Among 12 crystals of three elements, the aim is one with a longitudinal speed of sound of 7.62 km/s, within 0.20 km/s. Candidates are calculated one after another with MACE-MPA-0 in MACE. For every candidate, the mean atomic mass is known in advance:

| candidate | mean atomic mass (u) |
|---|---|
| TiCo2W (P4/mmm) | 87.4 |
| Hf2GeO6 (P-3m1) | 58.4 |
| Sc5InN6 (P-3m1) | 35.3 |
| Zn2CuO3 (P6_3mc) | 40.4 |
| Ta2NbSi6 (C222) | 69.3 |
| Na2SnBi5 (I4/mmm) | 151.2 |
| YGa2N3 (P-3m1) | 45.1 |
| NbAlTe2 (P-3m1) | 93.8 |
| Hf2SeN (Pmm2) | 112.5 |
| Sc2InCo (P4/mmm) | 65.9 |
| TiBiO3 (cubic perovskite) | 61.0 |
| Co4NiSi10 (Immm) | 38.4 |

For crystals of three elements, earlier results show a lower longitudinal speed of sound mostly in those with a higher mean atomic mass. The search follows this. For NbAlTe2, the first candidate, the result is 3.18 km/s. That is too low, so the next candidate has a lower mean atomic mass: Sc5InN6, at 35.3 u. It gives 8.51 km/s. The linear estimate from the last two results is a mean atomic mass of about 45.1 u. The closest remaining candidate is YGa2N3, at 45.1 u, giving 5.73 km/s. A linear estimate through the last two results puts the mean atomic mass at about 38.4 u. The nearest remaining crystal, Co4NiSi10 at 38.4 u, gives 7.65 km/s. So this crystal is the one that was wanted, and no further candidates need to be checked.